Goal: a density of 5.15 g/cm³ for LaAl2Ge2 (P-3m1), within 0.01 g/cm³, by choice of biaxial strain in the (0001) plane. The runs are done with PBEsol in the unnamed code. The choice of settings is limited to -1.5, -0.75, 0, +0.75 and +1.5 %.

The search begins at 0 %, with a result of 5.11 g/cm³. The value so far is too low. Since stretching a crystal usually lowers its density, the next run uses -1.5 %. It gives 5.19 g/cm³. From the last two runs, a linear estimate gives roughly -0.75 %. The nearest setting is -0.75 %, with a result of 5.15 g/cm³. The deviation from the target of 5.15 g/cm³ is within the tolerance, so no further runs are needed.